Calculations with PBE+D3(BJ) in VASP are used to find, among 10 crystals of space group P3m1, one with a volume per atom of 17.72 Å³ within 0.70 Å³. Each calculation treats a single candidate.

The mean atomic mass of each candidate is already known and is listed in the following table.

| candidate | mean atomic mass (u) |
|---|---|
| TiMo3SeS7 | 53 |
| Bi6Te5Se | 164 |
| AuSbAsCl | 107 |
| ScB5N6 | 15 |
| GeSnSe3S | 77 |
| CuAsPCl | 51 |
| Sn3Se5S | 87 |
| AgSbI4 | 123 |
| SiGePb2C4 | 70 |
| Cu2SbBr | 82 |

In earlier results for crystals of space group P3m1, the mean atomic mass and the volume per atom mostly rise together, a higher mean atomic mass corresponding to a larger volume per atom. This trend directs the search.

The first candidate is Bi6Te5Se, whose volume per atom comes out as 32.86 Å³.

Since the value is too high, the search moves to a lower mean atomic mass and takes GeSnSe3S (77 u), which yields 23.17 Å³.

A linear estimate from the last two results puts the target near a mean atomic mass of 28 u. The closest remaining candidate is ScB5N6, with 15 u, which yields 10.51 Å³.

By a linear estimate, the target corresponds to a mean atomic mass of about 50 u. The candidate nearest to this, CuAsPCl at 51 u, yields 18.21 Å³.

Since this crystal matches the target of 17.72 Å³, the search concludes with it.